You want to know which of 13 crystals of space group F-43m that contain tin comes to a mean nearest-neighbour distance of 2.962 Å, give or take 0.040 Å. I work through them one at a time with PBEsol in VASP 6.6.1. The table below lists the mean atomic mass of each candidate, which is already known.

| candidate | mean atomic mass (u) |
|---|---|
| SrZrTiSnO6 | 44.1 |
| Ag2PdSn | 110.2 |
| CsTlSnCl6 | 74.3 |
| HfSnO4 | 60.2 |
| Na2HgSn | 91.3 |
| MgCdAgSn | 90.8 |
| LiZnPtSn | 96.5 |
| KLaTiSnO6 | 44.1 |
| MgAgAuSn | 112.0 |
| Zn2HgSn | 112.5 |
| AgAu2Sn | 155.1 |
| Cd2AgSn | 112.8 |
| LiAlPtSn | 86.9 |

Among crystals of space group F-43m that contain tin, a higher mean atomic mass mostly goes with a larger mean nearest-neighbour distance, according to earlier results. That guides which candidate I try. Cd2AgSn goes first, at 3.035 Å. The value is too high. Next is Ag2PdSn, with a lower mean atomic mass of 110.2 u, and it gives 2.815 Å. Since the result lies below the target, I pick Zn2HgSn, whose mean atomic mass is higher at 112.5 u. It gives 2.975 Å. It falls within the tolerance, so this crystal is the one, found after three runs.